Following the band gap of Zn2GaPN4 (I-4) as the biaxial strain in the (001) plane changes, up to the target value

We want the biaxial strain in the (001) plane at which Zn2GaPN4 (I-4) has a band gap of 2.24 eV, give or take 0.01 eV. To find it we run PBEsol calculations with the unnamed plane-wave code. Keep in mind, though, that runs are possible at 0, +1, +2 and +3 % and nowhere in between.

First we try 0 %. That gives 2.43 eV. The first run lay at the limit of the available settings, and its value is too high. Of the settings left, +2 % is taken next. The result is 2.30 eV. A straight line through the last two runs reaches the target at about +2.9 %. The nearest setting we can use is +3 %, and it gives 2.24 eV. This lands close enough to 2.24 eV, so we are done after three runs.